# Selecting from crystals of three elements by bulk modulus

We have 10 crystals of three elements and want one with a bulk modulus of 181.87 GPa, give or take 8.00 GPa. The bulk modulus is calculated with PET-MAD-S 1.6, using UPET, for one crystal at a time.

The table below lists the mean nearest-neighbour distance of each candidate, taken from earlier calculations.

```
candidate         mean nearest-neighbour distance (Å)
Pb5Se4S (Immm)                                   3.05
Ta5VN6 (P-6)                                     2.06
ZrTiN2 (P4/mmm)                                  2.22
MgIn2O4 (spinel)                                 2.07
Ga5Sb3P2 (R3m)                                   2.48
HfMoAs4 (Cm)                                     2.61
Zr4CN3 (Pm-3m)                                   2.31
HgZnTe2 (P3m1)                                   2.70
GaB2P3 (Imm2)                                    2.03
Hg5SeS4 (I-4m2)                                  2.58
```

Among crystals of three elements, a larger mean nearest-neighbour distance has mostly gone with a lower bulk modulus in earlier results. This tells us where to look first.

For ZrTiN2, our first candidate, the calculation gives 240.51 GPa.

That is too high, so we turn to a crystal with a larger mean nearest-neighbour distance: Ga5Sb3P2, with 2.48 Å. It gives 57.55 GPa.

A linear estimate from the last two results points to a mean nearest-neighbour distance near 2.30 Å. The closest remaining candidate is Zr4CN3 (2.31 Å), which gives 209.19 GPa.

After three runs, the search ends without a match. The results so far, together with the rule that guided the search, place the wanted crystal at a mean nearest-neighbour distance between 2.31 Å and 2.48 Å, but none of the untried candidates falls in that range. The closest result was that of Zr4CN3, at 209.19 GPa.